# Finding a suitable maximum zone-centre phonon frequency without LO shift among crystals that contain cobalt

Here the question is which of 10 crystals that contain cobalt reaches a maximum zone-centre phonon frequency without LO shift of 227.8 cm⁻¹, within 8.0 cm⁻¹. The candidates are calculated with PBEsol in VASP 6.6.1, one at a time. For each candidate, the mean nearest-neighbour distance is known from earlier calculations:

| candidate | mean nearest-neighbour distance (Å) |
|---|---|
| Co2Pd (P-3m1) | 2.46 |
| CoNiIrW (Pmmm) | 2.57 |
| CdCo3O4 (Pm-3m) | 2.18 |
| TaCoRu2 (P4/mmm) | 2.67 |
| CoNiSi2 (P4/mmm) | 2.39 |
| MnCo3 (Cu3Au type) | 2.43 |
| NbCoSn (half-Heusler) | 2.55 |
| CoS (NiAs type) | 2.28 |
| Nb2Co2SiGe (P-4m2) | 2.42 |
| CoPtSi2 (Pmc2_1) | 2.29 |

Among crystals that contain cobalt, earlier results show a general pattern: where the mean nearest-neighbour distance is larger, the maximum zone-centre phonon frequency without LO shift is mostly lower. This helps guide the search.

First we calculate Nb2Co2SiGe and obtain 358.2 cm⁻¹. This is too high, so a crystal with a larger mean nearest-neighbour distance comes next: CoNiIrW, with 2.57 Å. It gives 245.9 cm⁻¹. Too high. TaCoRu2, with a larger mean nearest-neighbour distance of 2.67 Å, comes next. It yields 224.2 cm⁻¹. This crystal therefore meets the target, and the search stops after three runs.